The mean nearest-neighbour distance of 14 crystals of space group I4/mmm is calculated one by one with PET-OMat-S in UPET 0.3.1 until one comes to 2.098 Å within 0.040 Å.

Known values of mean atomic mass for all candidates:

| candidate | mean atomic mass (u) |
|---|---|
| Al7Pt | 48 |
| ErNi2B2C | 53 |
| SrFe2As2 | 70 |
| In | 115 |
| Ta2Nb2C3 | 83 |
| Cu3AuBr4 | 88 |
| ZrRu2N3 | 56 |
| InNi2Cu | 74 |
| MgHf4ZnI2N6 | 82 |
| CdCu2S2 | 61 |
| Ge2SnTe3 | 108 |
| Ti2NbN3 | 38 |
| HfCr2N3 | 54 |
| HfCuGe | 105 |

Earlier results for crystals of space group I4/mmm show that those with a higher mean atomic mass mostly have a larger mean nearest-neighbour distance. This trend guides the choice of candidates, and it applies only to crystals of space group I4/mmm. First candidate: InNi2Cu, giving 2.618 Å. Above target, so a lower mean atomic mass is needed. Al7Pt, at 48 u, gives 2.770 Å. Al7Pt goes against the expected trend and lands further from the target. The mean atomic mass alone does not decide, and the search goes on. The next candidate, Ti2NbN3, has a lower mean atomic mass of 38 u and gives 2.112 Å. This crystal is the one that was looked for. No further candidates are checked.